**Selecting among films with (11-20) faces by electron affinity**

To find which of 15 films with (11-20) faces reaches an electron affinity of 4.09 eV within 0.05 eV, the candidates are calculated one after another with GPAW at the PBE level.

As a starting point, the band gap of every candidate is available from earlier calculations, and these values are given in the following table.

```
candidate	crystal structure	film	band gap (eV)
AlAs(11-20)	wurtzite	4.0 Å	2.01
ZnGeN2(11-20)	P3m1	6.4 Å	0.41
MgZn2CdS4(11-20)	P3m1	9.9 Å	2.24
Al2GaSb2As(11-20)	P3m1	4.3 Å	1.52
Zn2TeS(11-20)	R3m	4.1 Å	2.60
Ge4SnC(11-20)	P3m1	7.8 Å	0.17
ZnCdTeSe(11-20)	R3m	4.4 Å	2.04
ZnCdO2(11-20)	R3m	5.1 Å	1.08
Ag2BrCl(11-20)	R-3m	8.1 Å	1.13
ZnCdSe2(11-20)	P3m1	10.5 Å	1.52
SiGe(11-20)	R3m	6.0 Å, H-capped	1.46
AlBPN(11-20)	P3m1	7.9 Å	1.73
CdTe(11-20)	wurtzite	7.0 Å	1.75
MgCdS2(11-20)	P3m1	4.1 Å	2.90
HgZnTe2(11-20)	R3m	9.1 Å	1.07
```

For films with (11-20) faces, earlier results show that the band gap and the electron affinity mostly move in opposite directions, with a larger band gap usually coinciding with a smaller electron affinity, and the search made use of this. The first candidate is MgCdS2(11-20), whose electron affinity comes out as 3.54 eV. As the result falls short of the target, the search turns to a crystal with a smaller band gap, namely AlAs(11-20) (2.01 eV), and obtains 3.68 eV. Because the last value is too low, SiGe(11-20) is chosen next for its smaller band gap of 1.46 eV, yielding 3.30 eV. Against expectation, SiGe(11-20) takes the search further from the target, showing that the band gap does not account for everything. Because the last value is too low, ZnGeN2(11-20) is chosen next for its smaller band gap of 0.41 eV, yielding 4.97 eV. A straight line through the last two points indicates a band gap of about 0.96 eV, and HgZnTe2(11-20), whose band gap of 1.07 eV is the nearest among the rest, returns 4.08 eV. As this result meets the target within the tolerance, this crystal is the one being looked for, and the search was complete after five runs.